Calculations with HSE06@PBE in GPAW determine the pressure at which the band gap of WMoTe4 (P-6m2) comes to 0.83 eV, within 0.02 eV. Geometries come from a prior relaxation with rev-vdW-DF2. The accessible settings are limited to 0, 1.5, 3, 4.5 and 6 GPa.

The first run, at 0 GPa, gives 1.11 eV.

Since the first run, at an extreme setting, came out too high, only the settings on one side remain. Setting 1.5 GPa follows and gives 0.99 eV.

A straight line through the last two runs reaches the target at about 3.5 GPa. The nearest available setting, 3 GPa, gives 0.91 eV.

The last two runs, joined by a straight line, reach the target at about 4.5 GPa. The run at 4.5 GPa, the nearest setting, yields 0.84 eV.

The result is within the tolerance, so the search stops here, after four runs.

All runs described above, in order of execution:

| pressure (GPa) | band gap (eV) |
|---|---|
| 0 | 1.11 |
| 1.5 | 0.99 |
| 3 | 0.91 |
| 4.5 | 0.84 |